# The strain along [001] under uniaxial stress at which GaCuS2 (P4/mmm) reaches a chosen density

The task was to determine the strain along [001] under uniaxial stress that brings the density of GaCuS2 (P4/mmm) to 5.253 g/cm³ within 0.004 g/cm³. I used PBEsol in SIESTA 5.4.2 for this. The calculations can only be carried out at 0, +1, +2 and +3 %, so the answer is limited to these settings.

At +3 %, the first calculation gave 5.223 g/cm³. It is known that stretching a crystal usually lowers its density. As the value was too low, the next run used +1 %, and the result was 5.280 g/cm³. A linear estimate based on the last two runs gives about +1.9 %, so I took the nearest available setting, +2 %. It gave 5.251 g/cm³. As this is within the tolerance, no further runs were needed. The search took three runs in total.